**Selecting from crystals that contain cadmium on the basis of maximum zone-centre phonon frequency without LO shift**

One at a time, 10 crystals that contain cadmium are calculated with PBEsol in the unnamed plane-wave code until one shows a maximum zone-centre phonon frequency without LO shift of 251.15 cm⁻¹, within 20.00 cm⁻¹.

The volume per atom of each candidate is known from earlier calculations and is listed below.

```
candidate    structure  volume per atom (Å³)
InCdAgSe3           Cm                  27.6
Mg2ZnCdS4       P4/mmm                  17.7
Mg2Cd2TeS3         R3m                  25.8
Mg5CdTe6          P31m                  33.5
CdAg         CsCl type                  18.1
Sr2CdSe2F2       P-4m2                  21.7
CdWN2         P6_3/mmc                  11.2
MgCd5Se3S3        P3m1                  26.0
Zn5CdTe3Se3       P3m1                  26.0
MgCdH3F           Amm2                  11.4
```

Since earlier results for crystals that contain cadmium show a larger volume per atom mostly going with a lower maximum zone-centre phonon frequency without LO shift, the candidates are chosen accordingly.

First comes MgCdH3F, with a maximum zone-centre phonon frequency without LO shift of 1420.44 cm⁻¹. Since the result is too high, the next candidate has a larger volume per atom. This is Mg5CdTe6, at 33.5 Å³, and it gives 257.67 cm⁻¹. The crystal thus meets the target within the tolerance, and the search ended.